Here are 13 crystals that contain silicon. We want one whose maximum lasting d-shell moment comes to 0.14 μB, within 0.01 μB. Candidates are calculated one after another with PBEsol+DMFT in w2dynamics. A separate method, r2SCAN, was used to relax the structures first. The DMFT results are for the paramagnetic state at 600 K.

The maximum instantaneous d-shell moment of every candidate is known from previous calculations. Here they are.

```
candidate	structure	max. instantaneous moment of a d shell (μB)
NiPtSiGe	Pmn2_1	0.99
NbWSi2C4	P3m1	1.63
NbV2WSi4	Pmm2	1.91
CoNi2RuSi8	R-3m	1.34
Ti2V2Si4As3P	I4mm	1.82
Ta2NbWSi4	Pmm2	1.72
TiNiSi4	R-3m	1.65
MoSiGe	F222	1.71
ZrMoSi	Fmmm	1.78
TiNb2Si6	C222	1.71
Mn8Co4SiGe3	P-43m	3.58
ZrTiSi	P4/nmm	1.66
NbSi2	I4/mmm	1.72
```

In earlier results for crystals that contain silicon, those with a larger maximum instantaneous d-shell moment mostly had a larger maximum lasting d-shell moment. This rule shapes which candidate comes next. Starting with TiNb2Si6, we get 0.05 μB. The result is too low. The next pick is ZrMoSi, with a larger maximum instantaneous d-shell moment of 1.78 μB. It returns 0.12 μB. This is below the target. A candidate with a larger maximum instantaneous d-shell moment should help, and Ti2V2Si4As3P has one, at 1.82 μB. Its result is 0.13 μB. This crystal matches 0.14 μB closely enough. The search is over.